This search asks at which pressure the density of CoRuSi4 (R-3m) reaches 5.77 g/cm³, within 0.02 g/cm³. PBEsol calculations in VASP answer it. Runs exist only at the following settings: 0, 4, 8 and 16 GPa.

We start at 16 GPa and obtain 5.95 g/cm³. The value so far is too high. Since pressure raises the density, the search moves to 4 GPa, which gives 5.65 g/cm³.

A straight line through the two latest runs hits the target at roughly 8.8 GPa. At 8 GPa, the nearest available setting, the result is 5.76 g/cm³. At 8 GPa, with 5.76 g/cm³, the search reaches its target of 5.77 g/cm³. It takes three runs.